Finding the strain along [11-20] under uniaxial stress that gives TaWSe4 (P-6m2) a target transverse strain

Which strain along [11-20] under uniaxial stress brings the transverse strain of TaWSe4 (P-6m2) to -0.37 %, give or take 0.04 %? The answer comes from PBE+D3(BJ) calculations in VASP 6.6.1. Results are available for -1.5, -0.75, +0.75 and +1.5 %, and nowhere in between.

A first calculation at -0.75 % yields 0.19 %.
The value so far is too high. Since a crystal that is stretched in one direction usually shrinks across it, the next run uses +1.5 %, which gives -0.38 %.
With the target of -0.37 % met within the tolerance, the search ends.
The value of -0.37 % itself would fall at about +1.461 %, by interpolation between the runs.